Finding the strain along [001] under uniaxial stress that gives SiO2 (rutile) a chosen uniaxial stress

This section follows a search for the strain along [001] under uniaxial stress at which the uniaxial stress of SiO2 (rutile) equals 11.598 GPa within 2.000 GPa, using BKS in LAMMPS. It is worth keeping in mind that the runs are limited to a fixed set of settings, namely -3, -1.5, +1.5 and +3 %.

Our first run is at −1.5 %. It gives −12.178 GPa.

As more stretching needs more tensile stress, and the present value is too low, the search moves towards +1.5 %. With this setting we obtain 11.185 GPa.

This is within the tolerance of the target, so the search ends here.